The task is to find the strain along [001] under uniaxial stress that gives BaNaGaIn2P4 (P-42m) a volume per atom of 27.288 Å³. The result may differ from the target by 0.020 Å³. Each run uses PET-MAD-S 1.6 in UPET 0.3.1. Calculations are available only at -4.5, -3, -1.5 and 0 %.

A first calculation at 0 % yields 27.733 Å³.

The current value is too high. From physics, stretching a crystal usually gives it more volume. The search therefore moves to −3 %. This run gives 27.431 Å³.

A straight line through the two latest runs suggests about −4.4 %. The run is made at −4.5 %, the closest available setting. It gives 27.279 Å³.

This is within the tolerance of the target. The search stops here.